This search looks for a density of states near the Fermi level of 0.41 states/eV per atom, within 0.03 states/eV per atom, among 10 crystals that contain tantalum. Each candidate is calculated in turn with PBE in VASP 6.6.1.

The table gives the volume per atom of the candidates, taken from earlier calculations.

| candidate | volume per atom (Å³) |
|---|---|
| YTaS2 (R-3m) | 18.245 |
| Ta2Ru2CN3 (P3m1) | 11.638 |
| TaWN2 (P-3m1) | 10.559 |
| Ta3VSi4 (Pmm2) | 15.407 |
| Ta2SeC (P-6m2) | 14.461 |
| CaTaO3 (I4/mcm) | 12.687 |
| Hf4TaC5 (R-3m) | 12.245 |
| HfTaNb2N4 (C2/m) | 11.067 |
| LaCeTa2S2 (P4mm) | 24.065 |
| Ta3Ge2PbC2 (Cmm2) | 20.324 |

Earlier results for crystals that contain tantalum show that a larger volume per atom mostly goes with a higher density of states near the Fermi level. This trend guides the choice of candidates.

We compute Hf4TaC5 first and obtain 0.21 states/eV per atom. The result is too low. We therefore pick a crystal with a larger volume per atom: Ta3VSi4, at 15.407 Å³. It gives 0.42 states/eV per atom. The target is met by Ta3VSi4, with 0.42 states/eV per atom. The search used two runs in total.